# Finding the strain along [100] under uniaxial stress that sets the volume per atom of Ta2NbSbO10 (Pm)

We wish to know the strain along [100] under uniaxial stress at which the volume per atom of Ta2NbSbO10 (Pm) comes to 13.97 Å³, give or take 0.02 Å³. Calculations with PET-OMAD-S, carried out in UPET 0.3.1, will settle the question. The calculations can be carried out only at the following settings: -1, 0, +1 and +2 %.

Starting at +2 %, the result is 14.01 Å³.

Our value is too high at this stage. Since stretching a crystal usually gives it more volume, the next setting to try is +1 %, and it gives 13.92 Å³. The neighbouring settings +1 % and +2 % give results on either side of the target of 13.97 Å³, and neither is within the tolerance. Of the two, +2 % comes closer, with 14.01 Å³. If the result varied linearly between them, the target would be reached at about +1.6 %.